Using HSE06 in VASP, we search for the biaxial strain in the (0001) plane at which the band gap of ZrHfSe4 (P-3m1) equals 0.66 eV, give or take 0.01 eV. We take the structures as relaxed with PBE+D3(BJ), a separate method from the one behind the tabulated values. Since calculations could be done at -1, 0, +1 and +2 % only, the question must be answered among these values.

The search opens with a run at 0 %, which gives 0.75 eV. The result lies above the target, and the direction is not yet known, so we add a run at +2 %. It gives 0.85 eV. A straight line through the last two runs reaches the target at about −1.8 %. The nearest available setting is −1 %, which gives 0.67 eV. Since this is within the tolerance of the target value, the search is complete after three runs.